Runs with LDA in PySCF determine at which biaxial strain in the (0001) plane the minimum direct gap of SnSeS (P3m1) comes to 0.40 eV, within 0.04 eV. The underlying structures come from a prior relaxation with PBE+D3(BJ). Calculations are available only at -2.4, -1.2, 0, +1.2 and +2.4 %.

Starting at 0 %, the result is 0.94 eV.

The value is too high. With a single run the direction is unclear, so a second run is made at -1.2 %. It gives 1.16 eV.

The last two runs, joined by a straight line, point to about +2.9 %. The nearest setting, +2.4 %, gives 0.39 eV.

This lies within the tolerance, and the search is complete.